Finding a wanted effective hole mass among crystals of three elements

Among 13 crystals of three elements, I look for one with an effective hole mass of 0.94 mₑ, allowing 0.04 mₑ either way. Each candidate is calculated separately with rev-vdW-DF2 in CP2K.

From earlier calculations I already know the band gap of each candidate:

| candidate | band gap (eV) |
|---|---|
| CdPSe3 (R-3) | 1.0 |
| Ti3GeO8 (Cmmm) | 1.4 |
| Al2GaN3 (I4/mmm) | 2.3 |
| PtSnS4 (C2/m) | 0.6 |
| YAlN2 (R-3m) | 0.7 |
| SrAs2C (R-3m) | 0.7 |
| PbTiO3 (cubic perovskite) | 1.6 |
| Lu4Ti3O12 (R-3) | 2.7 |
| GeBi2Te4 (R3m) | 0.3 |
| Bi2TeS2 (R-3m) | 0.9 |
| BaZn2P2 (P-3m1) | 0.4 |
| WSeS (Imm2) | 0.9 |
| Ga2AsBr (Pmn2_1) | 0.7 |

Among crystals of three elements, a larger band gap mostly goes with a larger effective hole mass, as earlier results show. This tells me which candidate to try.

For SrAs2C, the first crystal I calculate, the result is 0.20 mₑ. The result lies below the target. Next I take PbTiO3, with a larger band gap of 1.6 eV, and obtain 0.44 mₑ. The value falls short of the target, so I move to Al2GaN3, whose band gap of 2.3 eV is larger. The calculation gives 0.73 mₑ. Too low, so the next candidate should have a larger band gap. I pick Lu4Ti3O12, with 2.7 eV, which gives 0.93 mₑ. So this is the crystal the search was after, and I stop here.